One at a time, candidates from 11 films with (100) faces are calculated with r2SCAN in the unnamed plane-wave code, until one shows an electron affinity of 3.4 eV within 0.1 eV. The calculations start from structures that had already been relaxed with PBEsol. The candidates and their band gap, as found in earlier calculations, are as follows.

```
candidate         crystal structure                     film  band gap (eV)
Si2GeC(100)                  Pmn2_1                    8.5 Å          0.478
HfVO4(100)                     P2_1                    4.8 Å          0.793
Li3PS4(100)                   I-42m                   11.1 Å          2.623
In5Sb2P3(100)                 I-4m2                    6.5 Å          0.273
AlIn2SbP2(100)                 Imm2                   10.5 Å          0.948
PaSb2(100)                        –   9 Å, Sb at the surface          0.183
ZnBeGeSnP4(100)                 I-4                   13.5 Å          0.219
RuWO4(100)                  P-42_1m                    4.8 Å          0.388
GdGa2InO6(100)                    –  13 Å, Gd at the surface          2.353
Sn2Pb3Te4Se(100)               I4mm                    8.9 Å          0.635
Li2VAlO4(100)                     –   10 Å, V at the surface          0.908
```

The choice is guided by a trend seen in earlier results for films with (100) faces: those with a larger band gap mostly show a smaller electron affinity.

The calculation for ZnBeGeSnP4(100), the first candidate, gives 4.9 eV.

Too high, so GdGa2InO6(100) is tried next, with a larger band gap of 2.353 eV. Its result is 3.9 eV.

To bring the value down, a crystal with a larger band gap is chosen: Li3PS4(100), at 2.623 eV. It gives 3.3 eV.

This crystal is the one that was looked for, so the search ends after three runs.